It is to be determined which of 9 crystals that contain lead reaches a density of states near the Fermi level of 0.54 states/eV per atom, with a tolerance of 0.01 states/eV per atom. The calculations are run one candidate at a time in CP2K, with PBE. The calculations were done on structures that had previously been relaxed with rev-vdW-DF2.

For each candidate, the mean atomic mass is known beforehand. These values are listed here.

```
candidate          mean atomic mass (u)
TiPbTeO2 (Pmm2)                   82.93
GePbSe3 (R3m)                    103.35
GePb2C3 (P3m1)                    87.18
SiPbSe3 (R3m)                     94.44
Si3Ge2PbC2 (P3m1)                 57.59
TiNbPb2O6 (Pmm2)                  65.12
TiPbTe3 (R3m)                    127.57
CdSnPbTe4 (R3m)                  135.53
SnPbSe3 (R3m)                    112.56
```

Among crystals that contain lead, a higher mean atomic mass has mostly been found together with a higher density of states near the Fermi level in earlier results. The choice of the next candidate was guided by this. The search is started with CdSnPbTe4. Its density of states near the Fermi level is found to be 0.57 states/eV per atom. With the result above the target, SnPbSe3 is calculated next, as its mean atomic mass of 112.56 u is lower. This yields 0.28 states/eV per atom. Fitting a straight line to the last two results gives a mean atomic mass of about 133.15 u. So TiPbTe3 is next, at 127.57 u. Its result is 0.54 states/eV per atom. 0.54 states/eV per atom is calculated for TiPbTe3, so the target is met.